## GaIn4As5 (Cm): share of In replaced by Al for a specified band gap

Task: find the share of In replaced by Al at which the band gap of GaIn4As5 (Cm) reaches 1.524 eV, within 0.080 eV. Calculations with SCAN in VASP 6.6.1 answer this. Crystal structures were relaxed beforehand with PBEsol. Runs are possible only at 0, 37.5, 50, 75 and 100 %.

The search begins at 50 %, with a result of 0.687 eV. The value is below target. To find the direction, the next run is at 0 %: 0.000 eV. The last step went the wrong way. The next run, on the other side at 75 %, gives 1.081 eV.

Right direction, too short a step. At 100 % the result is 1.547 eV. With this result inside the tolerance, the search ends. It took four runs. An interpolation between runs puts the exact value of 1.524 eV near 98.8 %.